### On the share of K replaced by Rb required for a given mean nearest-neighbour distance of KBr (rock salt)

I searched for the share of K replaced by Rb that gives KBr (rock salt) a mean nearest-neighbour distance of 3.273 Å, accepting a deviation of 0.007 Å. All runs used PBEsol with VASP. Calculations can only be run at the following settings: 0, 25, 50, 75 and 100 %.

At 25 %, the calculation gives 3.320 Å. Too high, but with only one run the direction is unknown. A run at 50 % gave 3.358 Å. Since the previous step went the wrong way, 0 % was tried next and gave 3.278 Å. With the result inside the tolerance, the search stops at this point.

All of the runs discussed so far are collected in the following table, in the sequence in which they were performed.

```
share replaced (%)  mean nearest-neighbour distance (Å)
25                                                3.320
50                                                3.358
0                                                 3.278
```